To find the biaxial strain in the (001) plane at which TiAlPd4I2 (Imm2) has a density of states near the Fermi level of 0.690 states/eV per atom (within 0.006 states/eV per atom), I ran a series of PBE+D3(BJ) calculations with VASP. Keep in mind that the available settings are limited to -1.2, 0, +1.2 and +2.4 %.

Starting at +2.4 %, the calculation yields 0.643 states/eV per atom. The first run used the setting at the very end of the range, and its result was too low, so the search continued with the settings on the only side left, beginning with 0 %. It gave 0.734 states/eV per atom. A linear estimate from the last two results points to roughly +1.2 %. Running at +1.2 %, the nearest setting to that, gives 0.689 states/eV per atom. That falls within the tolerance, so no further runs are needed.